To find the biaxial strain in the (110) plane that gives BN (zinc blende) a mean nearest-neighbour distance of 1.571 Å (within 0.001 Å), I ran UPET with PET-OMat-S at several settings. Keep in mind that the settings are limited to 0, +1, +2 and +3 %.

I started at 0 %. That gave 1.569 Å. We are too low at this point. It is known that stretching a crystal usually moves its atoms apart. That points to +2 %, which gives 1.574 Å.

From the last two runs, a linear estimate gives roughly +0.8 %. So I ran +1 %, the nearest setting. That gave 1.571 Å. This lies within the tolerance of the target. The search took three runs.